## Tuning the lattice parameter a of LiAlSi (half-Heusler) through the pressure

To find out at which pressure the lattice parameter a of LiAlSi (half-Heusler) equals 5.685 Å to within 0.010 Å, a series of rSCAN calculations was run in GPAW. Only the settings 0, 2.5, 5, 7.5 and 10 GPa were available for the runs.

A first run was made at 0 GPa and gave 5.916 Å. Physics gives a clear hint here: pressure usually shortens the lattice parameters. With the value too high, the next setting to try was 2.5 GPa, and it produced 5.848 Å. Drawing a straight line through the last two results, the target would be reached at about 8.5 GPa. The closest setting available is 7.5 GPa, and it gives 5.736 Å. From a linear estimate based on the last two runs, the target should be reached at about 9.8 GPa. Running at the nearest available setting, 10 GPa, gives 5.689 Å. This value is sufficiently close to the target, and so no further runs were needed.